The task is to find the biaxial strain in the (111) plane at which the density of ZnTe (zinc blende) reaches 5.71 g/cm³, within 0.01 g/cm³. Calculations with PBEsol in Quantum ESPRESSO answer this. Calculations are available only at -0.5, 0, +0.5 and +1 %.

Run 1 is at 0 % and gives 5.75 g/cm³. A result that is too high calls for a change of setting. The change is chosen because stretching a crystal usually lowers its density. +1 % is taken next. It yields 5.67 g/cm³.

The straight line through the last two points gives +0.50 %. The nearest possible setting is +0.5 %. There the value is 5.71 g/cm³. This value is close enough to the target. The search is complete.